Here's the question. At what biaxial strain in the (0001) plane does the maximum zone-centre phonon frequency without LO shift of SiC (wurtzite) reach 1103.72 cm⁻¹, within 0.70 cm⁻¹? We answer it with EDIP calculations in LAMMPS. Runs are possible at -0.75, 0, +0.75 and +1.5 %. That's the full list.

First run: 0 %. Result: 1093.42 cm⁻¹. We're below the target. Which way to move? One run can't say. So we try -0.75 %, and get 1103.84 cm⁻¹. This one is within the tolerance. So we are finished. It took two runs.